The target is an in-plane Young's modulus of 78.2 N/m, within 2.0 N/m. The candidates are 15 sheets that contain sulfur. One candidate at a time is calculated with PBE in VASP 6.6.1. The mean nearest-neighbour distance of every candidate is known from earlier calculations. It is listed below.

```
candidate   mean nearest-neighbour distance (Å)
SnBiSbS4                                  2.792
WTeS                                      2.538
InBiTe2S                                  2.899
Hf3Te2SeS3                                2.642
ZrHfSnS6                                  2.568
HfS2                                      2.552
GeSnS4                                    2.474
SnS2                                      2.598
ZrS2                                      2.574
TaWSeS3                                   2.459
ReTeS                                     2.515
WMoSeS3                                   2.433
ZrHf2S6                                   2.554
ZrSeS                                     2.616
MoS2                                      2.411
```

Earlier results for sheets that contain sulfur show a trend. Those with a larger mean nearest-neighbour distance mostly have a lower in-plane Young's modulus. This guides the choice of candidate.

First, ZrSeS is calculated. It gives 66.5 N/m. The value is too low. The search moves to a smaller mean nearest-neighbour distance. For ZrHf2S6, with 2.554 Å, the result is 76.1 N/m. If the last two results are joined by a straight line, the target corresponds to a mean nearest-neighbour distance of roughly 2.540 Å. Among those not yet calculated, WTeS (2.538 Å) is nearest, and the result is 112.0 N/m. The target is lower. Hence HfS2 is tried, whose mean nearest-neighbour distance is larger at 2.552 Å. Its value is 78.3 N/m. With this result the search is complete after four runs. This crystal is the answer.